Using PBEsol in CP2K, we search for the biaxial strain in the (001) plane at which the strain normal to the plane of MgAlMo4 (C2/m) equals −1.2 % to within 0.2 %. Here the choice is limited: a run can be performed at -2.4, -1.2, +1.2 and +2.4 %, and at no other setting.

At +2.4 %, the first calculation gives a value of −2.1 %.

To correct a value that is too low, we use the fact that a crystal that is stretched in a plane usually gets thinner across it. It points to +1.2 % as the next setting, for which we find −1.1 %.

Since this is within the tolerance of the target, the search ends at this point.

To reach exactly −1.2 %, interpolation between the runs indicates a setting of about +1.32 %.